We look for the biaxial strain in the plane normal to [001] that brings the shortest interatomic distance of Nb (bcc) to 2.834 Å, allowing a tolerance of 0.001 Å. The calculations use PBEsol in the unnamed plane-wave code. Calculations are available only at -2, -0.5, 0 and +1.5 %, so the answer has to be one of these settings.

A first calculation at +1.5 % yields 2.847 Å.

With the value too high, the relevant fact is that stretching a crystal usually moves its atoms apart. Accordingly the next run uses 0 %, giving 2.834 Å.

The result is therefore acceptable and no further runs are needed.